Runs with PET-OMAD-S in UPET determine at which biaxial strain in the (0001) plane the strain normal to the plane of ZnS (P6_3mc) comes to −1.026 %, within 0.100 %. Results can be obtained for -1.6, -0.8, +0.8 and +1.6 %, but not for intermediate or other settings.

The run at +0.8 % comes first and gives −0.488 %. Because a crystal that is stretched in a plane usually gets thinner across it, a value that is too high points to the next setting, +1.6 %. It gives −0.961 %. This satisfies the target within tolerance, and the search ends.